This memo describes a search for the biaxial strain in the (001) plane at which Si3Ge (Pmn2_1) has an in-plane stress of 2.01 GPa, within 0.20 GPa. Each run is a calculation with Tersoff in LAMMPS. The available settings are limited to -1.5, -0.75, +0.75 and +1.5 %, and no runs are possible between or beyond them.

The first run, at -1.5 %, gives -2.28 GPa. The value so far is too low. Since more stretching needs more tensile stress, the next run moves to -0.75 %, which gives -1.13 GPa. From the last two runs, a linear estimate places the target near +1.30 %. The run at +1.5 %, the nearest available setting, gives 2.09 GPa. That result is close enough to 2.01 GPa, and the search stops.